Using PBEsol in VASP, we will search for the biaxial strain in the (0001) plane at which the mean nearest-neighbour distance of Zr2Al4C5 (R-3m) comes to 2.085 Å, allowing a deviation of 0.002 Å. In this tutorial, the only settings we can run are -1.5, -0.75, 0, +0.75 and +1.5 %.

At +0.75 %, the first run comes out at 2.093 Å. So far the value is too high. Since stretching a crystal usually moves its atoms apart, the next setting should lie on the side this points to, so we try -0.75 %. It gives 2.079 Å.

From the last two runs, a linear estimate puts the target at roughly -0.11 %. We take 0 %, the nearest available setting, and obtain 2.086 Å. We are now within the tolerance, which ends the search after three runs.